Setting the mean nearest-neighbour distance of Al2Ga2Sb3P (Amm2) through the pressure

Take Al2Ga2Sb3P (Amm2). We change its pressure until the mean nearest-neighbour distance is 2.550 Å, within 0.001 Å. The calculations are PW91, done in SIESTA. Nothing between the listed points is computed. The available settings are 0, 0.5, 1 and 1.5 GPa.

We start at 0 GPa. The result is 2.565 Å.

The value came out too high. What we know is that pressure usually brings the atoms closer together. So 0.5 GPa is the sensible next step. It gives 2.558 Å.

A linear estimate from the last two points puts the target near 1.07 GPa. We run at 1 GPa, the closest available setting. That gives 2.550 Å.

This is close enough to 2.550 Å. We are done, after three runs.